For GaN (rock salt), I searched for the biaxial strain in the (110) plane that gives a density of 7.458 g/cm³ within 0.020 g/cm³, using calculations with N12 in VASP. Runs were possible only at -1.5, -0.75, 0, +0.75 and +1.5 %, so I had to choose from these values.

For a starting point I chose -1.5 %. This gave 7.720 g/cm³. Because stretching a crystal usually lowers its density, and my value was too high, I tried 0 % next and obtained 7.539 g/cm³. A linear estimate from the last two runs put the target at about +0.67 %. I could not use that value exactly, so I ran +0.75 % instead and obtained 7.456 g/cm³. Since this lies within the tolerance, I took it as the final result and stopped.